To find the strain along [001] under uniaxial stress that brings the density of Ta3NbSe16I2 (F222) to 6.305 g/cm³ within 0.010 g/cm³, a series of PET-OMat-S+D3(BJ) calculations was run in UPET 0.3.1. Calculations are, however, available only at -2, -1, 0, +1 and +2 %, so the answer must be drawn from these settings alone.

The first run, at 0 %, gives 6.412 g/cm³.

+2 % is the setting taken next. The reasoning is straightforward: the value is at present too high, and stretching a crystal usually lowers its density. At +2 % the calculation gives 6.310 g/cm³. With the target met to within the tolerance, nothing further is required.